We look for the biaxial strain in the (110) plane at which SrLaGaO4 (I4mm) has an in-plane stress of 2.0 GPa, within 0.4 GPa. The runs use PBEsol in VASP 6.6.1. The set of settings for which results can be obtained is limited to -1.5, -0.75, +0.75 and +1.5 %.

The first run, at -0.75 %, gives -2.2 GPa.

The last result is too low, and more stretching needs more tensile stress. Accordingly, +1.5 % is tried next. It yields 4.0 GPa.

The linear estimate from the last two runs is about +0.77 %. The next run is at the nearest setting, +0.75 %, and gives 2.1 GPa.

The deviation from the target 2.0 GPa is within the tolerance. The search ends here.

For reference, the runs are tabulated here in the order in which they were carried out.

| strain (%) | in-plane stress (GPa) |
|---|---|
| -0.75 | -2.2 |
| 1.5 | 4.0 |
| 0.75 | 2.1 |